For Ni3Cu3Sn2 (Amm2), the biaxial strain in the (100) plane is varied until the volume per atom equals 13.57 Å³ within 0.04 Å³. Each run uses PBE in VASP. For this search, runs are limited to -2.4, -1.2, 0, +1.2 and +2.4 %.

Run 1 is made at 0 %. Result: 13.73 Å³. −2.4 % is chosen next because the value so far is too high and stretching a crystal usually gives it more volume. It gives 13.37 Å³. The last two runs define a straight line that meets the target at about −1.1 %. At −1.2 %, the nearest setting available, the result is 13.55 Å³. This is within the tolerance of the target, and the search stops after three runs.